LaAlO3 (R-3c): pressure required for a given lattice parameter a

Problem: at which pressure does the lattice parameter a of LaAlO3 (R-3c) reach 5.339 Å, within 0.002 Å? Calculations with PET-OMAD-S in UPET 0.3.1 answer this. The calculations are restricted to the settings 0, 1.5, 3 and 4.5 GPa.

A first calculation at 0 GPa returns 5.381 Å. The last result is too high, and pressure usually shortens the lattice parameters. Accordingly, 3 GPa is tried next. It yields 5.353 Å. The linear estimate from the last two runs is about 4.5 GPa. The next run is at the nearest setting, 4.5 GPa, and gives 5.339 Å. The tolerance is met, so no further run is needed.